Using MACE with MACE-MPA-0+D3(BJ), the search determines the share of Ti replaced by Hf at which the mean nearest-neighbour distance of TiO2 (P4_2/mnm) equals 1.9685 Å, within a tolerance of 0.0030 Å. No runs can be made between the listed settings, which are 0, 25, 50, 75 and 100 %.

A first calculation at 0 % yields 1.9526 Å.

With the starting setting at the edge of what is available and its result below the target, the search can only proceed in one direction. It moves to 50 %, where the calculation returns 1.9750 Å.

A linear estimate based on the last two runs gives about 35 %, and the run at the nearest available setting, 25 %, results in 1.9672 Å.

This meets the target within the allowed tolerance, and the search ends with three runs in total.